In this search, the setting that changes is the biaxial strain in the (0001) plane, and the goal is a volume per atom of 15.9 Å³ for LiMgPt4 (P-6), within 0.1 Å³. All runs use PBE in SIESTA. It helps to keep in mind that the calculations cover just 0, +1.2, +2.4 and +3.6 %, and nothing beyond these settings.

At 0 %, the starting point, the result is 15.2 Å³. It is known that stretching a crystal usually gives it more volume. Because the result obtained so far is too low, the next run uses +1.2 %, and it yields 15.5 Å³.

A linear estimate from the last two runs puts the target near +2.8 %. The nearest setting we can use is +2.4 %, and it yields 15.7 Å³. Following a straight line through the latest two runs leads to roughly +3.6 %. At +3.6 %, the closest setting, the value is 15.9 Å³. With this, the target of 15.9 Å³ is met within the tolerance, and no further runs are needed.